Setting the pressure to reach a chosen volume per atom in FeCo3Ge (Cmcm)

The task is to set the pressure so that the volume per atom of FeCo3Ge (Cmcm) is 11.307 Å³, give or take 0.010 Å³. We use SevenNet-l3i5 calculations in SevenNet. Only the following settings are possible for the runs: 0, 2, 4 and 6 GPa.

We start at 0 GPa. The result is 11.508 Å³.

It is known that pressure lowers the volume per atom. The current value is too high, so the next setting was 2 GPa. This run gave 11.402 Å³.

We draw a straight line through the last two results. It meets the target at about 3.8 GPa. So we run at 4 GPa, the closest available setting, and get 11.302 Å³.

That is close enough to the target of 11.307 Å³. The search stops here.